The question here is which of 8 crystals of space group Imm2 reaches a degree of spin polarisation near the Fermi level of 60 %, give or take 2 %. We calculated the degree of spin polarisation near the Fermi level one candidate at a time, using PBE in VASP 6.6.1. All crystal structures come from an earlier relaxation with PBEsol.

The table below lists the mean atomic mass of each candidate, which we already know.

| candidate | mean atomic mass (u) |
|---|---|
| CoNiCu | 60.39 |
| CrCd2Ge2 | 84.42 |
| CoNiPt | 104.24 |
| KYCrO3 | 38.00 |
| Zn2CrGe2 | 65.60 |
| Co3Pd | 70.80 |
| CrHg2Ge2 | 119.69 |
| BaSrRu2O6 | 52.31 |

Previous results for crystals of space group Imm2 suggest that the mean atomic mass and the degree of spin polarisation near the Fermi level tend to move in opposite directions: a higher mean atomic mass mostly means a lower degree of spin polarisation near the Fermi level. We let this guide our choice.

1. First we calculated CoNiCu: 74 %.
2. Since this is too high, the next candidate should have a higher mean atomic mass. We chose Co3Pd (70.80 u) and got 70 %.
3. A straight line through the last two results puts the target at a mean atomic mass of about 96.82 u. Of the candidates left, CoNiPt comes nearest (104.24 u), and it gives 61 %.

Since this is within the tolerance of the target, we can stop here.